Search among crystals of space group Fm-3m that contain nitrogen for a target formation energy

Among 11 crystals of space group Fm-3m that contain nitrogen, one with a formation energy of −0.448 eV/atom is sought. The tolerance is 0.040 eV/atom. Calculations use PBEsol in the unnamed code and cover one candidate per run.

For each candidate, the mean nearest-neighbour distance was calculated earlier. The table below collects these values.

| candidate | mean nearest-neighbour distance (Å) |
|---|---|
| In2Co6CN | 2.0483 |
| Cr6Cu2CN | 2.0295 |
| Ca6AuSiN2 | 2.5765 |
| Ca6SiBiN2 | 2.5942 |
| Ca6SiSnN2 | 2.5951 |
| Ca6PbBiN2 | 2.6266 |
| Ca6BiSbN2 | 2.6115 |
| AlFe6BiN2 | 2.0748 |
| Ca6SnBiN2 | 2.6203 |
| Mg2Sc6N | 2.4176 |
| Y6Al2N | 2.5550 |

Earlier results for crystals of space group Fm-3m that contain nitrogen show a trend. Those with a larger mean nearest-neighbour distance mostly have a lower formation energy. This guides the choice of candidates.

The search starts with AlFe6BiN2. The calculated formation energy is −0.060 eV/atom. Since the value is too high, Mg2Sc6N follows. Its mean nearest-neighbour distance of 2.4176 Å is larger. The calculation gives −0.466 eV/atom. This crystal is the one sought. The search ends after two runs.